## Search among crystals that contain phosphorus for a prescribed elastic constant C33

SevenNet-l3i5 calculations in SevenNet 0.13.0 are used to identify, among 12 crystals that contain phosphorus, a crystal whose elastic constant C33 equals 236.3 GPa within 6.0 GPa. One candidate is calculated at a time.

Below, the candidates are given with the volume per atom known from earlier calculations.

| candidate | structure | volume per atom (Å³) |
|---|---|---|
| Ta2BP | R-3m | 14.15 |
| AlBP2 | R3m | 15.55 |
| MgOsP2 | R3m | 20.74 |
| Al6As5P | P3m1 | 23.01 |
| In4BiAsP2 | R3m | 30.45 |
| GaAlP2 | P4/mmm | 16.35 |
| Ti4P2C | P-62m | 13.69 |
| MgSnP2 | P3m1 | 25.81 |
| Li2TaPO6 | P4/m | 9.71 |
| Ti4PC | I-4m2 | 15.09 |
| AlGaSbP | R3m | 25.38 |
| Ge3Sn3P8 | R3 | 22.11 |

The choice of candidates is guided by earlier results for crystals that contain phosphorus, in which those with a larger volume per atom mostly show a lower elastic constant C33.

For MgSnP2, chosen as the starting candidate, the elastic constant C33 is found to be 104.6 GPa. As the result is too low, MgOsP2 is calculated next, its volume per atom of 20.74 Å³ being smaller. It yields 90.7 GPa. This result for MgOsP2 runs counter to the rule of thumb, so the volume per atom cannot be the sole determining factor. The search continues with the remaining candidates. As the result is too low, Ti4P2C is calculated next, its volume per atom of 13.69 Å³ being smaller. It yields 250.4 GPa. Taking a straight line through the preceding two results, a volume per atom near 14.31 Å³ is predicted. Among the remaining crystals, Ta2BP (14.15 Å³) is nearest and yields 234.0 GPa. The target of 236.3 GPa is thus met by this crystal, and no further candidates were examined.